### Worked example: a target minimum direct gap among crystals of three elements

Problem: 12 crystals of three elements are candidates for a minimum direct gap of 1.71 eV, within 0.10 eV. We calculate them one by one with LDA in CP2K 2026.2. Structures: relaxed with PBE+D3(BJ) before the calculations reported here. Each candidate's mean atomic mass is available from the start:

```json
[
  {"candidate": "Al2SeS", "structure": "P3m1", "mean atomic mass (u)": 41},
  {"candidate": "AlB7N8", "structure": "Cm", "mean atomic mass (u)": 13},
  {"candidate": "Mg4H2O5", "structure": "P-3m1", "mean atomic mass (u)": 16},
  {"candidate": "MoTeSe", "structure": "P3m1", "mean atomic mass (u)": 101},
  {"candidate": "MoSeS", "structure": "C2/m", "mean atomic mass (u)": 69},
  {"candidate": "Mo2TeSe3", "structure": "P3m1", "mean atomic mass (u)": 93},
  {"candidate": "VAsO5", "structure": "Pmn2_1", "mean atomic mass (u)": 29},
  {"candidate": "CdSnO2", "structure": "P2_1/m", "mean atomic mass (u)": 66},
  {"candidate": "AlB5N6", "structure": "R32", "mean atomic mass (u)": 14},
  {"candidate": "Mo4Se7S", "structure": "P3m1", "mean atomic mass (u)": 81},
  {"candidate": "MgSnO2", "structure": "Pm", "mean atomic mass (u)": 44},
  {"candidate": "SbSI", "structure": "Pnma", "mean atomic mass (u)": 94}
]
```

Earlier results for crystals of three elements show that a higher mean atomic mass mostly goes with a smaller minimum direct gap. This guides the choice.

We start with MoTeSe: 0.73 eV. This is too low, so a crystal with a lower mean atomic mass comes next: CdSnO2, with a mean atomic mass of 66 u. It gives 1.00 eV. Since the value is too low, MgSnO2 follows, its mean atomic mass being lower at 44 u. It yields 1.70 eV. The search ends here: this crystal is the one sought, after three runs.